To find out which biaxial strain in the plane normal to [001] brought the volume per atom of Hf (hcp) to 21.72 Å³ (within 0.05 Å³), I did a series of calculations in the unnamed code with PBEsol. The set of settings open to calculation was -4.9, -3.78, -2.48, 0, +0.93, +0.98, +4.8 and +4.91 %, and nothing else.

At 0 %, the first result was 21.61 Å³. Since stretching a crystal usually gives it more volume and the current value was too low, the next run went to +0.98 %. That run gave 21.88 Å³.

The results at 0 % and +0.98 % bracketed the target, so I ran +0.93 % next, between them, and got 21.87 Å³. The search ended without a match. 21.72 Å³ lay between the results for the neighbouring settings 0 % and +0.93 %, yet both missed it by more than the tolerance. I reported 0 %, which gave 21.61 Å³, as the closest. Linear interpolation between the two put the target at roughly +0.393 %.